Runs with SevenNet-l3i5 in SevenNet are used to find a crystal with a formation energy of -2.404 eV/atom, within 0.090 eV/atom. There are 11 crystals of four elements to choose from, and they are calculated one at a time. The mean atomic mass is known for all candidates. The table lists it.

| candidate | structure | mean atomic mass (u) |
|---|---|---|
| Y2AsPO8 | I-4m2 | 34.31 |
| Zr2TiPb3O9 | Amm2 | 66.39 |
| BaCaNb2O6 | P4/mmm | 45.92 |
| Zr2HfTiO8 | P1 | 44.73 |
| K2Na2I2O | I4/mmm | 56.28 |
| CsZr2BiO6 | P4/mmm | 62.03 |
| Cs2Au2I5Br | Fmm2 | 137.42 |
| NiAu2PdSn4 | P-3m1 | 129.24 |
| Zr2HfGeS8 | P-42m | 57.50 |
| LiIn3P2Te2 | P-4m2 | 83.57 |
| AlInCu2Se4 | I-4 | 73.10 |

The choice of candidates is guided by earlier results. For crystals of four elements, those with a higher mean atomic mass mostly have a higher formation energy. Candidate 1 is Y2AsPO8, with a formation energy of -2.690 eV/atom. The result is too low. So the search turns to a higher mean atomic mass. The choice is Zr2HfTiO8, at 44.73 u. Its result is -3.298 eV/atom. Zr2HfTiO8 does not follow the rule of thumb. Its result lies further from the target. Clearly the mean atomic mass is not the whole story, and the search continues. To bring the value up, Zr2TiPb3O9 is chosen for its higher mean atomic mass (66.39 u). Result: -2.377 eV/atom. The target of -2.404 eV/atom is reached within the tolerance. This crystal is the answer, found after three runs.